## Which share of Mg replaced by Cd gives MgCu2 (I4_1/amd) the wanted lattice parameter a

Using MACE with MACE-MPA-0, runs for MgCu2 (I4_1/amd) at different values of share of Mg replaced by Cd are made until the lattice parameter a comes within 0.002 Å of 5.010 Å. Only 0, 25, 50, 75 and 100 % are available as settings for the runs.

At 25 %, the first calculation returns 4.988 Å.

That is too low, and one run does not show which way to move, so a second run goes at 50 %. It gives 4.997 Å.

Fitting a straight line to the last pair of runs points to about 86 %. At 75 %, the nearest setting on offer, the result is 5.010 Å.

That is within tolerance, so the search stops here.